Which share of Cd replaced by Zn gives CdO (rock salt) the required density

We search for the share of Cd replaced by Zn that brings the density of CdO (rock salt) to 7.6 g/cm³ within 0.1 g/cm³, using PBE in Quantum ESPRESSO. The available runs cover 0, 25, 50, 75 and 100 % and no settings in between.

At 50 %, the first run yields 7.2 g/cm³. That lies below the target. One run cannot show which way to move, so the next run goes to 25 % and gives 7.6 g/cm³. That result meets the tolerance, and the search ends after two runs.